We want to find, among 10 phosphorus-doped crystals, a crystal with a substitution energy of 1.074 eV, allowing 0.200 eV either way. The substitution energy is calculated one candidate after another with MACE-MPA-0 in MACE 0.3.16.

From earlier calculations we have the change in volume per atom for each candidate. These values are shown below.

```
candidate  crystal structure                     defect  change in volume (%)
BaTi2As2O             P4/mmm  P-doped, cell of 24 atoms                 3.633
Si3Ge2                    Cm  P-doped, cell of 30 atoms                -0.817
C                    diamond  P-doped, cell of 54 atoms                 2.660
RuO2                P4_2/mnm  P-doped, cell of 24 atoms                 3.251
Si                      C2/m  P-doped, cell of 32 atoms                -0.547
TaNbC2                  R-3m  P-doped, cell of 28 atoms                 2.521
SrAg4PbO4                 C2  P-doped, cell of 30 atoms                 3.385
MnCN2                   R-3m  P-doped, cell of 32 atoms                 2.809
TaCr3CN3                P3m1  P-doped, cell of 32 atoms                 2.441
NbSnS2              P6_3/mmc  P-doped, cell of 32 atoms                -0.111
```

To guide the choice, we use what earlier results for phosphorus-doped crystals show, namely that a larger change in volume per atom usually comes with a higher substitution energy.

1. For P-doped BaTi2As2O, our first candidate, the result is 4.653 eV.
2. We are above the target and therefore move to a smaller change in volume per atom. For P-doped NbSnS2, at -0.111 %, we find 1.447 eV.
3. The straight line through the two latest results meets the target at a change in volume per atom of about -0.547 %. Among the remaining crystals P-doped Si, with -0.547 %, is closest, and its result is 0.026 eV.

We now check whether any candidate remains worth computing. The results collected so far, interpreted through the rule that guided the search, indicate that the wanted crystal has a change in volume per atom between -0.547 % and -0.111 %. Among the untried candidates there is none with a change in volume per atom in that range, so the search for 1.074 eV ends here after three runs. The closest value we reached was 1.447 eV, belonging to P-doped NbSnS2.